We look for the biaxial strain in the (001) plane at which BaCaF4 (P4/mmm) has a minimum direct gap of 8.475 eV. A deviation of up to 0.006 eV is accepted. The calculations use HSE06@PBE in GPAW 26.7.0. Before these calculations, the structures were relaxed with another method. That method was r2SCAN. Runs can be carried out at 0, +1, +2 and +3 % and at no other settings.

The first run is at 0 %. It gives 8.603 eV.
With the starting setting at the edge of what is available and its result above the target, the search can only proceed in one direction. It moves to +1 %, where the calculation returns 8.574 eV.
The last step moved toward the target but fell short. So the next setting is +3 %, further along. The result is 8.476 eV.
This is within the tolerance of the target. The search stops here.